For 16 crystals that contain tin, the question is which one has a minimum direct gap of 1.78 eV within 0.04 eV. Runs use LDA with SIESTA 5.4.2, one crystal at a time. Before these calculations, all structures had been relaxed with PBE+D3(BJ). Candidates listed with their known mean atomic mass:

```
candidate	mean atomic mass (u)
SnO (Cmc2_1)	67.4
ZrSnSe3S (P3m1)	79.8
Hf2TiSnS8 (Cm)	65.0
Sn4Se3S5 (Cm)	72.7
ZnSnSe2 (R3m)	85.5
CaZnSn2O4 (P4mm)	50.9
Sn2Se3S (P-3m1)	84.4
Sn3SeS5 (R3)	66.2
ZrSnSe3S (Cm)	79.8
SnSe2 (CdI2 type)	92.2
Zr2TiSnN4Cl4 (Fmm2)	45.6
ZrHfSnS6 (P3m1)	64.5
ZnSnTe2 (R3m)	109.8
CdSnO2 (P4mm)	65.8
TiSn3Se3S5 (P3m1)	66.8
Sn4Se3S5 (P3m1)	72.7
```

Among crystals that contain tin, a higher mean atomic mass has mostly gone with a smaller minimum direct gap in earlier results. The choice of the next candidate relies on this, within crystals that contain tin only. Starting with ZnSnTe2, the calculated minimum direct gap is 0.52 eV. Below target, so a lower mean atomic mass is needed. ZrHfSnS6, at 64.5 u, gives 1.38 eV. Too low: the search moves to a lower mean atomic mass, choosing CaZnSn2O4 (50.9 u). The result is 1.77 eV. The value lies within the tolerance, so this crystal is the answer to the search.